### Which of the crystals of space group P6/mmm reaches the wanted density?

Among 13 crystals of space group P6/mmm, we look for a density of 2.66 g/cm³, within 0.20 g/cm³. One candidate at a time, PBE calculations in VASP 6.6.1 give the density.

For each candidate we already know the mean atomic mass, as listed below.

| candidate | mean atomic mass (u) |
|---|---|
| La5N | 118.09 |
| Sr2TiC2 | 49.43 |
| B2Br | 33.84 |
| Mg2Ti3O3 | 30.03 |
| Si4C | 24.87 |
| Ti2SnS | 61.63 |
| Ba3Ir | 151.05 |
| Li5Ru2 | 33.83 |
| Ag2Sb | 112.50 |
| Zr2PdS3 | 64.17 |
| HgH5 | 34.27 |
| Zn2BeS2O | 36.65 |
| ScSn3Se | 96.01 |

Among crystals of space group P6/mmm, a higher mean atomic mass mostly goes with a higher density, according to earlier results. This guides which candidate we try.

We start with Mg2Ti3O3, which gives 3.18 g/cm³. Since the value is too high, we try Si4C, which has a lower mean atomic mass (24.87 u). It gives 2.55 g/cm³. This crystal matches the target of 2.66 g/cm³, and the search ends.